Target: a volume per atom of 22.6 Å³ (tolerance 0.1 Å³) for GaAs (wurtzite), adjusted through the isotropic strain. Method: PBEsol, the unnamed code. Calculations are available only at 0, +0.98, +2.08 and +3.8 %.

The search starts at +2.08 %, with a result of 24.1 Å³.

The result is too high. The side of the next step is fixed by the fact that a stretched lattice has more volume per atom, and the run at 0 % gave 22.6 Å³. The deviation from the target of 22.6 Å³ is within the tolerance, and the search ends after two runs.